Here the density of states near the Fermi level of CuSe (P6_3/mmc) should come out at 0.335 states/eV per atom, within 0.004 states/eV per atom. The unknown is the biaxial strain in the (0001) plane. We search for it with PBEsol runs in VASP 6.6.1. The geometries come from an earlier relaxation with LDA. Only a fixed set of settings is allowed: -2.4, -1.2, 0, +1.2 and +2.4 %.

To begin, we take 0 %. This yields 0.311 states/eV per atom.

That is too low. A second point is needed to see the trend. At -1.2 % the value is 0.290 states/eV per atom.

A straight line through the last two runs reaches the target at about +1.4 %. The nearest setting available is +1.2 %. It gives 0.335 states/eV per atom.

The result falls within the tolerance. No further runs are needed.